Which of 11 crystals of three elements reaches a band gap of 3.1 eV, within 0.2 eV? To answer this, the band gap is computed with SCAN in GPAW for one candidate at a time. These calculations start from structures relaxed in a preceding step with PBE. The following table lists the known mean atomic mass of each candidate.

```
candidate  structure  mean atomic mass (u)
Hg2TeSe         P3m1                151.94
LuTaO4         P-4m2                 69.99
Lu2ScTl9       P-3m1                186.19
TaAsO4          Cmmm                 53.31
CaGa4O7         C2/c                 35.91
Ta6GaPb         Pm-3                170.33
Hf2GeO6           C2                 58.40
LiAlO2          R-3m                 16.48
WSiGe           I4mm                 94.85
CdPbTe2         P3m1                143.70
Ga3AlAs4          Pm                 66.98
```

Since, among crystals of three elements, the band gap has mostly been smaller where the mean atomic mass is higher, the workflow takes this into account when choosing the next candidate.

For Hg2TeSe, the first crystal calculated, the band gap is 0.0 eV. The result falls short of the target, so the search moves to LuTaO4, whose mean atomic mass of 69.99 u is lower. It gives 2.5 eV. A straight line through the last two results puts the target at a mean atomic mass of about 50.32 u. Of the remaining candidates, TaAsO4 comes closest with 53.31 u, and it gives 1.1 eV. Against the rule of thumb, the result for TaAsO4 lies further from the target than before, so the mean atomic mass does not account for everything. The search proceeds. With the last result too low, LiAlO2 is chosen next for its lower mean atomic mass of 16.48 u. Its calculation gives 7.0 eV. Drawing a straight line through the two most recent results places the target near a mean atomic mass of 40.83 u. The nearest remaining crystal is CaGa4O7, at 35.91 u, which yields 3.0 eV. This crystal satisfies the target within the tolerance, which ends the search after five runs.